Task: find the strain along [001] under uniaxial stress at which Sr2RuSnO6 (I4/m) has a uniaxial stress of 1.4 GPa ± 0.3 GPa, using PBE in VASP. No setting other than -1.6, -0.8, +0.8 and +1.6 % can be run.

The first run, at −0.8 %, gives −1.8 GPa. The value so far is too low. Since more stretching needs more tensile stress, the next setting is +1.6 %, which gives 3.0 GPa. A linear estimate based on the last two runs gives about +0.80 %. The closest setting available is +0.8 %, with 1.6 GPa. That meets the target 1.4 GPa within the tolerance. Search complete after three runs.